## Mean nearest-neighbour distance among crystals that contain tin

The task is to find a crystal with a mean nearest-neighbour distance of 2.2705 Å, within 0.0300 Å, among 10 crystals that contain tin. The mean nearest-neighbour distance of each candidate is computed separately with rSCAN in VASP. Known values of the mean atomic mass for the candidates are as follows.

| candidate | structure | mean atomic mass (u) |
|---|---|---|
| CsSnI2Br | P4/mmm | 117.06 |
| GeSnSeS3 | P1 | 61.08 |
| V3GeSnC3 | Pmm2 | 47.52 |
| TaSn2B | P3m1 | 107.29 |
| InCuSnBi | P3m1 | 126.51 |
| Hf2SnO6 | Immm | 63.52 |
| NaSnSb | P6_3mc | 87.82 |
| SiSn2Pb | R3m | 118.18 |
| SiGe2Sn | P-4m2 | 73.01 |
| Ti4PdPt3Sn4 | P-43m | 113.16 |

The choice is guided by a trend seen in earlier results for crystals that contain tin: a higher mean atomic mass mostly comes with a larger mean nearest-neighbour distance.

For NaSnSb, the first candidate, the calculation gives 3.0311 Å. The value exceeds the target, so the choice moves to a lower mean atomic mass. GeSnSeS3 (61.08 u) gives 2.2811 Å. Since this agrees with the target 2.2705 Å, the crystal sought has been found.